### Crystals that contain boron: selection by formation energy

Among 11 crystals that contain boron, one with a formation energy of −0.4784 eV/atom (tolerance 0.0400 eV/atom) is sought. Candidates are calculated one by one using LDA in SIESTA 5.4.2.

For each candidate, the mean nearest-neighbour distance from earlier calculations is as follows.

| candidate | structure | mean nearest-neighbour distance (Å) |
|---|---|---|
| AgSnB | P6_3/mmc | 2.474 |
| BP | zinc blende | 1.957 |
| Ga5BAs6 | P3m1 | 2.345 |
| B2SbN | P3m1 | 1.778 |
| TlBAsP | R3m | 2.146 |
| B3As2N | P3m1 | 1.819 |
| AlBAsN | Pmm2 | 1.810 |
| B2AsN | P-4m2 | 1.762 |
| In4BSb3As2 | R3m | 2.561 |
| B3SbN4 | C2/m | 1.539 |
| AlB5As6 | Amm2 | 1.981 |

Among crystals that contain boron, a larger mean nearest-neighbour distance has mostly gone with a higher formation energy in earlier results, and the search uses this to choose the next candidate.

TlBAsP is calculated first and gives 0.3478 eV/atom. The value exceeds the target. Next is B3SbN4, which has a smaller mean nearest-neighbour distance (1.539 Å). Result: −0.9873 eV/atom. The value falls short of the target. Next is AlBAsN, which has a larger mean nearest-neighbour distance (1.810 Å). Result: −0.5103 eV/atom. That matches the target of −0.4784 eV/atom, so this crystal is the one sought. The search is complete after three runs.